The task is to find, among 12 crystals that contain aluminium, one with a band gap of 3.2 eV within 0.1 eV. Each candidate is calculated in turn with PBE in SIESTA 5.4.2. All structures come from an earlier relaxation with PBEsol, a different method. Each candidate's mean atomic mass is listed here:

```
candidate            mean atomic mass (u)
AlCu (WC type)                       45.3
La2Al6AgAu (P4mm)                    74.5
YAl7N8 (Cmmm)                        24.4
Al4CuIr (I422)                       60.6
AlAu (Pnma)                         112.0
Al2O3 (C2/m)                         20.4
Sc2NbVAl4Sb4 (C222)                  69.1
HfAl2PbO6 (I-42m)                    53.6
ScAlGa4In2O12 (P1)                   38.6
Al5InAs3P3 (P1)                      47.3
Al2In2SbAs3 (R3m)                    78.8
AlInAs2 (F-43m)                      72.9
```

Guide for the choice: in earlier results for crystals that contain aluminium, the band gap is mostly smaller where the mean atomic mass is higher. First comes Al2In2SbAs3. Its band gap is 0.3 eV. To bring the value up, ScAlGa4In2O12 is taken next, since its mean atomic mass is lower (38.6 u). The result is 2.2 eV. Too low. Next is Al2O3, chosen for its lower mean atomic mass of 20.4 u, and it gives 4.6 eV. A straight line through the last two results puts the target at a mean atomic mass of about 31.0 u. Of the crystals left, YAl7N8 comes nearest (24.4 u) and gives 3.2 eV. Match found. The search is complete after four runs.